Biaxial strain in the (001) plane required for a given volume per atom of Ti2CrN3 (Immm)

This section determines, by SevenNet-0 calculations in SevenNet 0.13.0, the biaxial strain in the (001) plane that brings the volume per atom of Ti2CrN3 (Immm) to 9.21 Å³ within 0.01 Å³. Only the settings -1.6, -0.8, 0, +0.8 and +1.6 % can be computed.

A first calculation at 0 % returns 9.31 Å³. The setting −1.6 % is chosen next, since the value so far is too high and stretching a crystal usually gives it more volume. The calculation at −1.6 % gives 9.19 Å³.

Bracket: −1.6 % to 0 %. Next run at −0.8 %: 9.25 Å³. No available setting meets the tolerance. The target 9.21 Å³ lies between the results for −1.6 % and −0.8 %, which are neighbouring settings, but neither result is close enough. The closer of the two is −1.6 %, with 9.19 Å³. Linear interpolation between the two results reaches the target at about −1.33 %.